Which of 9 crystals that contain sulfur has a mean nearest-neighbour distance of 2.418 Å, within 0.010 Å? We calculate the mean nearest-neighbour distance one candidate at a time with PBE+D3(BJ) in VASP 6.6.1.

The known mean atomic mass of every candidate appears in the following table.

<table>
<tr><th>candidate</th><th>structure</th><th>mean atomic mass (u)</th></tr>
<tr><td>TaTeS</td><td>R3m</td><td>113.54</td></tr>
<tr><td>NbW3Te4Se3S</td><td>Pm</td><td>118.65</td></tr>
<tr><td>Ag4TeSO8</td><td>F222</td><td>51.37</td></tr>
<tr><td>NbW2SeS5</td><td>Cm</td><td>77.76</td></tr>
<tr><td>ZrPtS4</td><td>P2/c</td><td>69.09</td></tr>
<tr><td>Al2Ag2Se3S</td><td>P3m1</td><td>67.33</td></tr>
<tr><td>Ga2SeS2</td><td>P-3m1</td><td>56.51</td></tr>
<tr><td>Zr3SnSe6S2</td><td>Pm</td><td>77.53</td></tr>
<tr><td>W2MoTeS5</td><td>Cm</td><td>83.50</td></tr>
</table>

Among crystals that contain sulfur, a higher mean atomic mass mostly goes with a larger mean nearest-neighbour distance, according to earlier results. This guides which candidate we try.

We start with W2MoTeS5, which gives 2.434 Å. This is too high, so we move to a crystal with a lower mean atomic mass: NbW2SeS5, with 77.76 u. It gives 2.423 Å. The search therefore ends with this crystal as the one we are looking for.